Which of the crystals of space group I-4 has the wanted elastic constant C11

We have 12 crystals of space group I-4 and want one whose elastic constant C11 is 256 GPa, plus or minus 10 GPa. One candidate at a time, we calculate it with MACE-MPA-0+D3(BJ) in MACE 0.3.16. From earlier calculations, we already know the formation energy of each candidate:

```
candidate   formation energy (eV/atom)
In4As2PN                         −0.10
Be2SiGeP4                        −0.33
Cu2HgSiSe4                       −0.25
ZrSiGePbO8                       −2.34
Mg4NbAlO8                        −2.83
Ca2SiGeN4                        −1.14
Ba2SiGeN4                        −0.93
Sr2SiGeN4                        −1.05
SiGe5N8                          −0.31
Hf2SiGeO8                        −3.12
HfGe2SnO8                        −2.33
NaLiIn2Se4                       −0.84
```

Earlier results for crystals of space group I-4 show that those with a higher formation energy mostly have a lower elastic constant C11. That gives us a way to choose the next candidate.

1. So we try Ca2SiGeN4 first, and the elastic constant C11 is 318 GPa.
2. We're over the target, so the next candidate should have a higher formation energy. NaLiIn2Se4 has −0.84 eV/atom, and it comes out at 44 GPa.
3. The linear estimate says a formation energy of about −1.07 eV/atom. The best match left is Sr2SiGeN4, with −1.05 eV/atom, and it comes out at 304 GPa.
4. A linear estimate from the last two results points to a formation energy of roughly −1.01 eV/atom. So we take Ba2SiGeN4, whose formation energy is −0.93 eV/atom, and get 238 GPa.

Think of it as an interval on the number line, from −1.05 eV/atom to −0.93 eV/atom. That's where the formation energy ought to be, given the results and the rule behind the search. Every untried candidate lies outside it. The nearest point we actually reached is Ba2SiGeN4, at 238 GPa, so the search ends there.